**LiMnO2 (Fddd): mean nearest-neighbour distance against biaxial strain in the (001) plane**

At which biaxial strain in the (001) plane does the mean nearest-neighbour distance of LiMnO2 (Fddd) reach 1.905 Å, within 0.002 Å? Calculations with PBEsol in VASP answer this. The settings available for runs are -2.25, -1.5, -0.75 and 0 %, and no others.

We start at 0 %. The result is 1.938 Å. The value so far is too high. We know that stretching a crystal usually moves its atoms apart. This points to -0.75 % as the next setting. It gives 1.927 Å. A straight line through the last two runs reaches the target at about -2.25 %. The nearest available setting is -2.25 %. It gives 1.905 Å. The result lies within the tolerance. No further runs are needed.

The table below lists all runs in the order they were made.

```
strain (%)  mean nearest-neighbour distance (Å)
0                                         1.938
-0.75                                     1.927
-2.25                                     1.905
```